The question is which of 12 crystals of two elements has a maximum zone-centre phonon frequency without LO shift of 273.0 cm⁻¹, within 10.0 cm⁻¹. We calculate the maximum zone-centre phonon frequency without LO shift with PBEsol in SIESTA 5.4.2, one candidate at a time.

From earlier calculations, we already know the mean nearest-neighbour distance of each candidate:

```
candidate	mean nearest-neighbour distance (Å)
TiGe (P6_3/mmc)	2.5127
CuS (zinc blende)	2.2333
SnC (P6_3mc)	2.1949
AuPt7 (Fm-3m)	2.7862
Ni3Si (Cu3Au type)	2.4537
TiN (rock salt)	2.1088
VW (Cmmm)	2.6311
Mg2Sn (antifluorite)	2.9245
MgAu3 (P6_3/mmc)	2.8626
Si7Ge (P-43m)	2.3726
LiPb (WC type)	3.0441
AgRu (WC type)	2.7051
```

Earlier results for crystals of two elements show that those with a larger mean nearest-neighbour distance mostly have a lower maximum zone-centre phonon frequency without LO shift. That gives us a way to choose the next candidate. We start with CuS, and its maximum zone-centre phonon frequency without LO shift comes out at 291.9 cm⁻¹. The result is above the target, so we pick a crystal with a larger mean nearest-neighbour distance, namely Si7Ge at 2.3726 Å, and get 506.1 cm⁻¹. Against what the rule of thumb suggests, Si7Ge takes us further from the target, which shows the mean nearest-neighbour distance isn't the whole story. Since that's too high, we look for a larger mean nearest-neighbour distance. For MgAu3 the mean nearest-neighbour distance is 2.8626 Å, and the result is 243.9 cm⁻¹. A linear estimate from the last two results points to a mean nearest-neighbour distance of roughly 2.8082 Å. So we take AuPt7, whose mean nearest-neighbour distance is 2.7862 Å, and get 203.8 cm⁻¹. The rule of thumb doesn't hold for AuPt7: the result got further from the target, so other things matter besides the mean nearest-neighbour distance. We're under the target, so the next candidate should have a smaller mean nearest-neighbour distance. VW has 2.6311 Å, and it comes out at 279.6 cm⁻¹. That meets the target of 273.0 cm⁻¹ within the tolerance, so this crystal is the answer. The search took five runs.